To find the biaxial strain in the (001) plane at which ZrTiPb2O6 (P4mm) has a mean nearest-neighbour distance of 2.057 Å (within 0.001 Å), I ran a series of PBEsol calculations with VASP. Runs are only possible at -3, -2, -1 and 0 %, so the answer has to come from one of those settings.

Starting at -2 %, the calculation yields 2.049 Å. Because stretching a crystal usually moves its atoms apart, a result that is too low points toward 0 %. Running that setting gives 2.066 Å.

Following a linear estimate based on the last two runs, the target lies near -1.1 %. The nearest available choice, -1 %, gives 2.057 Å. That meets the target within the tolerance, so we can stop here.